### Finding the pressure that gives Al3As2P (Imm2) a chosen lattice parameter a

The aim is a lattice parameter a of 3.92 Å for Al3As2P (Imm2), within 0.01 Å, and the setting to vary is the pressure. Each run is a CHGNet 0.3.0 calculation in the chgnet package. For this question I work with the settings 0, 1.5, 3 and 6 GPa only, because those are the ones at which a run can be done.

The first run, at 0 GPa, gives 3.97 Å.

I have a value that is too high. Because pressure usually shortens the lattice parameters, the next setting to try is 1.5 GPa, and it yields 3.92 Å. This is near enough to 3.92 Å, and the search is finished.